Using UPET 0.3.1 with PET-OMAD-S, we searched for the pressure that brought the density of W2MoO9 (P4/mmm) to 6.25 g/cm³, within a tolerance of 0.01 g/cm³. Only the settings 0, 2.5, 5, 7.5 and 10 GPa were available for the calculations.

At 0 GPa, the initial run resulted in 6.12 g/cm³. The value obtained so far was too low. Since pressure raises the density, the search moved to 5 GPa, which gave 6.25 g/cm³. The result was accordingly accepted as matching the target of 6.25 g/cm³, and the search was stopped.